# Finding the pressure that gives In2AsP (P-4m2) a target mean nearest-neighbour distance

Calculations with GFN1-xTB, done in tblite, are used to find the pressure at which the mean nearest-neighbour distance of In2AsP (P-4m2) comes to 2.5811 Å, within a tolerance of 0.0010 Å. For reference, the available settings are 0, 0.5, 1 and 2 GPa, and no others.

The search starts at 0 GPa, with a result of 2.5947 Å. The value so far is too high. Since pressure usually brings the atoms closer together, the next run moves to 0.5 GPa, which gives 2.5877 Å. A linear estimate based on the two most recent runs points to about 0.97 GPa. Running at the nearest setting, 1 GPa, gives 2.5809 Å. That is close enough to the target of 2.5811 Å, and the search stops here.